At which pressure does the lattice parameter c of ZrTiPb2O6 (P4/mmm) come to 4.0290 Å, within 0.0040 Å? We find out with PBE in VASP 6.6.1. Our data set gives results at 0, 2.5, 5, 7.5 and 10 GPa only.

We begin with 5 GPa. This gives 4.0666 Å. Physics points the way here: pressure usually shortens the lattice parameters. With the value too high, we pick 10 GPa. The result is 4.0310 Å. That is close enough to 4.0290 Å, and we stop here after two runs.